Question: at which share of Al replaced by Sb does the distance to the site's neighbours of AlRu (CsCl type) reach 2.6121 Å, within 0.0020 Å? Calculations with r2SCAN in VASP answer it. Runs are available only at 0, 6.25, 12.5 and 25 %.

At 25 %, the first run gives 2.6303 Å. The first run used the setting at the end of the range, and its value was too high. Only settings on one side remain. The next run uses 12.5 % and gives 2.6286 Å. The value moved the right way, not far enough. Going on to 6.25 % gives 2.6129 Å. That is close enough to 2.6121 Å. Search done after three runs.